Finding the share of Al replaced by Sc that gives AlN (wurtzite) the wanted lattice parameter a

The task is to find the share of Al replaced by Sc that brings the lattice parameter a of AlN (wurtzite) to 3.688 Å, within 0.030 Å, using PBEsol in VASP. Here the choice is fixed in advance: a run is possible at 0, 25, 50, 75 and 100 % and at no other setting.

The first run, at 50 %, gives 3.540 Å. This falls short of the target. One result alone doesn't tell us which way to go, so a second run at 75 % follows and gives 3.622 Å.

From a linear estimate based on the last two runs, the target should be near 95 %, so the next run is at 100 %, the nearest available, giving 3.697 Å. Close enough to 3.688 Å, and the search ends after three runs.

Below is every run from the steps above, kept in the order they happened.

| share replaced (%) | a (Å) |
|---|---|
| 50 | 3.540 |
| 75 | 3.622 |
| 100 | 3.697 |